The aim is to find the pressure at which ScNbO4 (P-4m2) has a lattice parameter a of 3.4622 Å, within 0.0020 Å. Each run is a PBEsol calculation in GPAW. Only the settings 0, 3, 6 and 12 GPa are available for runs.

A first calculation at 0 GPa yields 3.4742 Å.

The result so far is too high, and pressure usually shortens the lattice parameters. This points to 3 GPa. Result: 3.4612 Å.

This matches the target within tolerance. Two runs in total.

An interpolation between the runs gives about 2.77 GPa for exactly 3.4622 Å.